Matching a target density of states near the Fermi level within a set of crystals that contain zirconium

Goal: a density of states near the Fermi level of 0.89 states/eV per atom, within 0.02 states/eV per atom. Candidates: 10 crystals that contain zirconium. Method: optB88-vdW in SIESTA, one candidate per run. These calculations start from structures relaxed with r2SCAN.

The table below gives the mean atomic mass of all candidates. These values are known beforehand.

```
candidate  structure  mean atomic mass (u)
ZrTiWSi6          P2                  54.6
Zr4CN           Cmmm                  65.2
ZrWC2          P-6m2                  74.8
ZrWSi2         P-6m2                  82.8
ZrWGe2         P-6m2                 105.1
ZrHf5C2           C2                 126.0
ZrGa5Co       P4/mmm                  71.3
ZrN        rock salt                  52.6
ZrTiC2          Pmmn                  40.8
Zr3N2           R-3c                  60.3
```

Among crystals that contain zirconium, earlier results link mean atomic mass and density of states near the Fermi level: those with a higher mean atomic mass mostly have a higher density of states near the Fermi level. This helps us pick.

The search begins with Zr4CN, which gives 0.65 states/eV per atom.

The result is below the target. Next: a crystal with a higher mean atomic mass, namely ZrWSi2 (82.8 u). Result: 0.78 states/eV per atom.

A straight line through the last two results puts the target at a mean atomic mass of about 97.7 u. Of the remaining candidates, ZrWGe2 comes nearest (105.1 u). It gives 0.90 states/eV per atom.

That matches the target. The search stops here.